Among 11 crystals of three elements, we seek a band gap of 2.3 eV, within 0.1 eV. Each trial is one PBE+D3(BJ) calculation in ABINIT. All crystal structures had first been relaxed with r2SCAN. Each candidate's mean atomic mass is available from the start:

\begin{tabular}{lr}
\hline
candidate & mean atomic mass (u) \\
\hline
Rb5AgTe3 (P-62m) & 102 \\
KBrO3 (R3m) & 33 \\
NaLuS2 (R-3m) & 66 \\
CsBrO3 (R3m) & 52 \\
Si3GeO8 (C2/m) & 24 \\
K2SnCl6 (P2\_1/c) & 46 \\
Si3SnO8 (C2/m) & 28 \\
In2SbP (P3m1) & 96 \\
SnSiO4 (Pmmm) & 35 \\
ZnBe2F6 (C222) & 22 \\
LiBrO3 (R3m) & 27 \\
\hline
\end{tabular}

Earlier results for crystals of three elements show that a higher mean atomic mass mostly goes with a smaller band gap. This guides the choice. The first candidate is CsBrO3, with a band gap of 4.1 eV. This is too high, so a crystal with a higher mean atomic mass comes next: In2SbP, with a mean atomic mass of 96 u. It gives 0.0 eV. A linear estimate places the target at about 71 u in mean atomic mass. Of the remaining crystals, NaLuS2 (66 u) is nearest. Result: 2.3 eV. Its value matches 2.3 eV within the tolerance, so this is the crystal looked for.